Target: a lattice parameter c of 6.103 Å for Si3GeO8 (Pmmm), within 0.030 Å. Parameter: share of Si replaced by Sn. Method: SevenNet-0 in SevenNet 0.13.0. Runs are limited to 0, 33.3, 66.7 and 100 %.

The search starts at 33.3 %, with a result of 6.321 Å.

This is above the target. Since one run does not show which direction to take, a second run is made at 66.7 %. It gives 6.467 Å.

The last step went in the wrong direction, so the next run is at 0 %, on the other side. It gives 6.084 Å.

This is within the tolerance, and the search ends.

For exactly 6.103 Å, interpolation between the runs gives a setting of about 2.7 %.